For Ti4Co5Pt (P4/mmm), we look for the biaxial strain in the (001) plane that brings the mean nearest-neighbour distance to 2.5579 Å, to within 0.0010 Å, using SevenNet-l3i5 calculations in SevenNet. The available settings are limited to 0, +1, +2 and +3 %.

Run one is at 0 % and comes out at 2.5417 Å. +2 % comes next, because the value is too low and stretching a crystal usually moves its atoms apart. This run gives 2.5584 Å. This result is within tolerance, and the search is done.